At which biaxial strain in the (11-20) plane does the density of Ge5SnN8 (R-3m) come to 6.89 g/cm³, within 0.01 g/cm³? The search answers this with r2SCAN calculations in VASP. Calculations are available only at -2.4, -1.6, -0.8 and 0 %.

At −2.4 %, the first run gives 6.97 g/cm³. A result that is too high calls for a change of setting. The change is chosen because stretching a crystal usually lowers its density. −1.6 % is taken next. It yields 6.89 g/cm³. The tolerance is met. The search took two runs in total.